Task: find the biaxial strain in the (001) plane at which the volume per atom of Ba2TiSnO6 (P4/mmm) reaches 13.201 Å³, within 0.020 Å³. Each run calculates the volume per atom with rigid-ion Morse in LAMMPS. Each run must use one of the following settings: -1.5, -0.75, 0, +0.75 and +1.5 %.

At 0 %, the first calculation gives 13.415 Å³.

The current value is too high. Since stretching a crystal usually gives it more volume, the next run uses -0.75 %, which gives 13.308 Å³.

A straight line through the last two runs reaches the target at about -1.50 %. The nearest available setting, -1.5 %, gives 13.204 Å³.

The result lies within the tolerance of the target, and the search stops after three runs.